### Searching over the biaxial strain in the (100) plane for a wanted mean nearest-neighbour distance of V2H (I4_1/amd)

Which biaxial strain in the (100) plane gives V2H (I4_1/amd) a mean nearest-neighbour distance of 1.74 Å? A result within 0.01 Å counts as a hit. Runs are made with PET-MAD-S 1.6 in UPET. Settings in between cannot be run. The allowed settings are -2, -1, 0, +1 and +2 %.

We start at 0 %. The result is 1.78 Å. The result so far is too high. We know that stretching a crystal usually moves its atoms apart. So the next run uses −2 %. It gives 1.74 Å. The result agrees with 1.74 Å within the tolerance. The search ends after two runs.